# Finding the biaxial strain in the (0001) plane that gives FeCo (WC type) a chosen density

We seek the biaxial strain in the (0001) plane at which FeCo (WC type) has a density of 8.81 g/cm³, to within 0.01 g/cm³, and determine it with SevenNet-l3i5 calculations in SevenNet. Only a discrete set of settings can be examined here, namely -1.5, -1, -0.5 and 0 %.

A first calculation at 0 % yields 8.63 g/cm³.

It helps here to recall that stretching a crystal usually lowers its density. The value obtained so far is too low, so the next run uses −1 %, on the side this indicates, and yields 8.75 g/cm³.

A straight line through the last two runs reaches the target at about −1.50 %. The nearest setting available is −1.5 %, which gives 8.81 g/cm³.

The result meets the target of 8.81 g/cm³ within the tolerance, which ends the search after three runs.